We search 10 crystals that contain nickel for one with a net spin moment per atom of 0.8 μB, within 0.1 μB, and calculate each candidate in turn with PBE in VASP.

We start from the mean nearest-neighbour distance of each candidate, which earlier calculations provide. These values appear in the table below.

| candidate | mean nearest-neighbour distance (Å) |
|---|---|
| Fe2NiPt (Pmmm) | 2.5219 |
| FeNi2Pt (R-3m) | 2.5199 |
| FeNi7 (Fm-3m) | 2.4961 |
| TiFeCoNi (P4mm) | 2.4764 |
| NiF2 (P4_2/mnm) | 2.0208 |
| Al3CoNiIr (P3m1) | 2.5106 |
| AlNi6Cu (P4/mmm) | 2.5117 |
| Mn2NiAu (P4/mmm) | 2.6134 |
| FeCoNi (Pmc2_1) | 2.4787 |
| CoNiSiGe (P4mm) | 2.4392 |

Earlier results for crystals that contain nickel suggest a rule of thumb. If the mean nearest-neighbour distance is larger, the net spin moment per atom is mostly larger as well, and this steers the search.

First comes NiF2, with a result of 0.0 μB.

We need a higher result, so we take CoNiSiGe, with a larger mean nearest-neighbour distance of 2.4392 Å. The calculation gives 0.1 μB.

The result is too low. Next comes Mn2NiAu, whose mean nearest-neighbour distance is larger at 2.6134 Å, and it yields 2.1 μB.

A straight line through the last two results puts the target at a mean nearest-neighbour distance of about 2.5002 Å. Of the crystals left, FeNi7 comes nearest, with 2.4961 Å. It gives 0.9 μB.

This is the crystal we look for, and no further candidates are needed.